The goal is a volume per atom of 13.206 Å³ for BaTiO3 (R3m), within 0.030 Å³, by adjusting the strain along [0001] under uniaxial stress. The runs below were done with PET-MAD-S 1.6 in UPET 0.3.1. Only the following settings can be run: -3, -1.5, 0, +1.5 and +3 %.

A first run at 0 % comes out at 13.036 Å³.
The value so far is too low. Since stretching a crystal usually gives it more volume, the next setting to try is +3 %, which gives 13.366 Å³.
Fitting a straight line to the last two runs gives roughly +1.5 %. Taking the nearest available setting, +1.5 %, the result is 13.198 Å³.
That is within the tolerance, so +1.5 % is the answer, with a value of 13.198 Å³. The search took three runs.

For reference, the table below lists every run from above in the order they were run.

| strain (%) | volume per atom (Å³) |
|---|---|
| 0 | 13.036 |
| 3 | 13.366 |
| 1.5 | 13.198 |